Which of 12 films that contain cadmium has an ionisation energy of 6.152 eV within 0.050 eV? Candidates are calculated one after the other with LAK in VASP 6.6.1. The calculations were performed on structures previously relaxed with PBE.

Values of band gap for each candidate, from earlier calculations, are listed below.

\begin{tabular}{lrrr}
\hline
candidate & crystal structure & film & band gap (eV) \\
\hline
CdTe(110) & zinc blende & 7.0 Å & 1.824 \\
MgCdS2(11-20) & P3m1 & 8.2 Å & 3.145 \\
CdSe(110) & zinc blende & 6.6 Å & 1.926 \\
Cd4HgS5(100) & I-4m2 & 4.2 Å & 2.153 \\
CdPbTeSe(11-20) & R3m & 8.7 Å & 2.093 \\
CdHgS2(11-20) & R3m & 8.4 Å & 1.565 \\
Cd3TeSeS(100) & Imm2 & 8.9 Å & 1.585 \\
Cd3Se2S(110) & Cmc2\_1 & 4.2 Å & 2.603 \\
Mg4CdSe5(11-20) & R3m & 8.5 Å & 2.930 \\
CdZnS2(11-20) & R3m & 8.0 Å & 2.615 \\
CdHgTeS(11-20) & – & 8 Å, Te at the surface & 1.049 \\
CdSnO3(001) & Pnma & 5.6 Å & 1.286 \\
\hline
\end{tabular}

Among films that contain cadmium, a larger band gap has mostly been found together with a higher ionisation energy in earlier results. This trend is used to select candidates.

The search starts with MgCdS2(11-20), which gives 6.736 eV. Since the value is above the target, Cd3Se2S(110) is chosen next for its smaller band gap of 2.603 eV. It yields 6.298 eV. Above target. Next is Cd4HgS5(100), with a smaller band gap (2.153 eV). Result: 6.176 eV. This is the required crystal. The search is complete after three runs.